To find the biaxial strain in the (0001) plane that brings the density of RhRu5 (P-3m1) to 12.35 g/cm³, within a tolerance of 0.04 g/cm³, a sequence of AM05 calculations was run with SIESTA. Because runs can be performed only at -2.4, -1.2, 0, +1.2 and +2.4 %, the discussion that follows is confined to these settings.

The opening run is made at 0 % and returns 12.57 g/cm³. The result so far was too high, and since stretching a crystal usually lowers its density, the next run used +2.4 %, which gave 12.15 g/cm³. A linear estimate based on the two latest runs gives roughly +1.3 %, and the calculation at the closest available setting, +1.2 %, returns 12.36 g/cm³. As this result falls within the tolerance around the target of 12.35 g/cm³, the search stopped at this point.